# Finding the biaxial strain in the (110) plane that gives K2HF (P4/mmm) a target band gap

At which biaxial strain in the (110) plane does the band gap of K2HF (P4/mmm) reach 3.863 eV, within 0.009 eV? You answer this with PBEsol calculations in VASP. You can run the calculation only at 0, +1, +2 and +3 %.

A first calculation at +2 % gives 3.798 eV. Too low, and with only one point you cannot tell the direction. The next run, at 0 %, gives 3.892 eV.

A linear estimate from the last two runs points to about +0.6 %. You take the closest setting, +1 %, and get 3.845 eV. The target of 3.863 eV lies between the results for 0 % and +1 %, which are neighbours among the available settings. Neither result falls within the tolerance, so the search ends without a match. The closest is +1 % with 3.845 eV, and linear interpolation puts the target at about +0.6 %.